The task is to find the biaxial strain in the (11-20) plane that gives MoSe2 (P6_3/mmc) a mean nearest-neighbour distance of 2.520 Å, to within 0.001 Å. The mean nearest-neighbour distance is calculated with MACE-MPA-0+D3(BJ) in MACE. The available runs are limited to -3, -1.5, 0, +1.5 and +3 %.

We begin at 0 %. The result is 2.534 Å.

The current value is too high. Since stretching a crystal usually moves its atoms apart, the setting should move accordingly. The next run uses -1.5 %. Its value is 2.520 Å. At -1.5 %, the value of 2.520 Å lies within the tolerance. The search ends after two runs.